## Selection from crystals with the fluorite structure by elastic constant C11

Calculations with PET-OMAD-S in UPET 0.3.1 are made one candidate at a time to find which of 12 crystals with the fluorite structure has an elastic constant C11 of 83 GPa, within 7 GPa.

The table lists the mean nearest-neighbour distance of the candidates, as obtained in earlier calculations.

| candidate | mean nearest-neighbour distance (Å) |
|---|---|
| PtSn2 | 2.79 |
| CaCl2 | 2.87 |
| NbH2 | 1.96 |
| PtSi2 | 2.49 |
| SrCl2 | 2.99 |
| CoSi2 | 2.30 |
| GeSn2 | 2.97 |
| PdSi2 | 2.49 |
| LuH2 | 2.15 |
| SiGe2 | 2.65 |
| CaF2 | 2.35 |
| AuSn2 | 2.89 |

Among crystals with the fluorite structure, those with a larger mean nearest-neighbour distance have mostly had a lower elastic constant C11 in earlier results, and the search uses this as a guide.

First, CaCl2 is calculated. Its elastic constant C11 is 92 GPa. The value lies above the target, so AuSn2, whose mean nearest-neighbour distance is larger at 2.89 Å, is calculated next. It gives 83 GPa. This crystal therefore meets the criterion, and the search stops after two runs.